Among 11 crystals that contain tantalum, we seek one whose formation energy is -3.2924 eV/atom, to within 0.1000 eV/atom. Each candidate is calculated in turn with r2SCAN, using VASP.

The mean nearest-neighbour distance of each candidate is known from earlier calculations and is listed in the following table.

\begin{tabular}{lr}
\hline
candidate & mean nearest-neighbour distance (Å) \\
\hline
Sr2TaAlO6 (Fm-3m) & 2.088 \\
TaNbP2 (P1) & 2.532 \\
Sr2ZrTaO6 (I4/m) & 2.151 \\
Ta6SiGe (Pm-3) & 2.622 \\
HfTaGeO6 (Imm2) & 2.097 \\
TiTaSi2 (Cmmm) & 2.571 \\
TaAlCuPt (F-43m) & 2.690 \\
Ti2TaSiC2 (P3m1) & 2.230 \\
TaNb4P5 (Amm2) & 2.539 \\
Ba3SrTa2O9 (P6\_3/mmc) & 2.165 \\
TaNb3Sb2As2 (Pmm2) & 2.683 \\
\hline
\end{tabular}

Since earlier results for crystals that contain tantalum show that a larger mean nearest-neighbour distance mostly accompanies a higher formation energy, we let the mean nearest-neighbour distance guide the choice.

1. We begin with TaNb3Sb2As2, for which the calculation gives -0.4235 eV/atom.
2. Since the value is too high, the next candidate should have a smaller mean nearest-neighbour distance. We choose Sr2ZrTaO6 (2.151 Å), which gives -3.3871 eV/atom.

The value is within the tolerance of the target, and this crystal is the one sought.